For ZnS (zinc blende), which biaxial strain in the (001) plane gives a mean nearest-neighbour distance of 2.3289 Å within 0.0007 Å? Calculations with r2SCAN in VASP 6.6.1 decide. Only the settings -0.8, 0, +0.8 and +1.6 % are available for calculation.

Run 1 (0 %): 2.3335 Å. The value is too high. Given that stretching a crystal usually moves its atoms apart, the appropriate next setting is −0.8 %. The run with −0.8 % gives 2.3288 Å. That meets the target of 2.3289 Å within the tolerance, so no further run is needed.